This entry records a search over biaxial strain in the (100) plane for Ti3NbO8 (Pmm2). The target is a density of 2.87 g/cm³, within 0.01 g/cm³, and each run is an r2SCAN calculation in VASP. The available runs cover 0, +1.5, +3 and +4.5 % and nothing in between.

The first run, at 0 %, gives 2.89 g/cm³.

At this point the value was too high, and it is known that stretching a crystal usually lowers its density. Following that, I tried +3 %, which gave 2.78 g/cm³.

The target lies between the results at 0 % and +3 %, so I run +1.5 %, between them. It gives 2.83 g/cm³.

No available setting hits the target of 2.87 g/cm³ within the tolerance. It lies between the results of 0 % and +1.5 %, which are next to each other. Of these two, 0 % comes closest, giving 2.89 g/cm³. By a straight line between them, the target would be reached at about +0.5 %.